The goal is a change in volume per atom of 1.060 %, within 0.200 %. We test 11 point defects in crystals that contain nitrogen one by one, using PBEsol in VASP.

Known values of distance to the site's neighbours from earlier calculations:

```
candidate	crystal structure	defect	mean distance to neighbours (Å)
Sc5AlN6	P2/m	Se-doped, cell of 24 atoms	2.4329
LuSc2N3	P-3m1	16.7% C	2.3308
Y2ScInN4	P2/m	Zr-doped, cell of 32 atoms	2.2872
HfN	rock salt	Ga-doped, cell of 32 atoms	2.1728
GaAl3N4	P-42m	Sn-doped, −3% biaxial strain in the (001) plane, cell of 32 atoms	2.0462
GaIn3As2N2	P-4m2	25% Sn	2.6994
SiGe4SnN8	Pm	6.25% S	2.3292
TiN	rock salt	As-doped, cell of 32 atoms	2.3267
TaMo3N4	P-6m2	Nb-doped, cell of 32 atoms	2.1810
GaN	Cmc2_1	Mg-doped, −1.2% biaxial strain in the (11-20) plane, cell of 32 atoms	2.0304
AlGa3PN3	P3m1	Cd-doped, cell of 32 atoms	2.1941
```

In earlier results for point defects in crystals that contain nitrogen, a larger change in volume per atom mostly comes with a larger distance to the site's neighbours. Candidates are chosen with this in mind. The first candidate is Se-doped Sc5AlN6. Its change in volume per atom comes out at 6.053 %. Too high, so a crystal with a smaller distance to the site's neighbours is tried: Sn-doped GaAl3N4, at 2.0462 Å, which gives 1.396 %. Since the value is too high, we try Mg-doped GaN. Its distance to the site's neighbours of 2.0304 Å is smaller. The result is 0.583 %. The search ended without a match. The results so far and the search rule place the wanted distance to the site's neighbours between 2.0304 Å and 2.0462 Å. No untried candidate falls in that range. The closest result was that of Sn-doped GaAl3N4, at 1.396 %.